The change in volume per atom of NbMoSe4 (P-6m2) should come to -6.192 %, within 0.300 %. I search over the pressure, with PBE+D3(BJ) in VASP 6.6.1. Only 2, 4, 6 and 8 GPa can be computed, so I stay with those.

Starting point 6 GPa. Result: -8.373 %.
Below the target. To find the direction, I add a run at 2 GPa. It gives -3.594 %.
Drawing a straight line through the last two results, I expect the target at about 4.2 GPa. At 4 GPa, the nearest setting, the result is -6.216 %.
That meets the target of -6.192 %, and I end the search.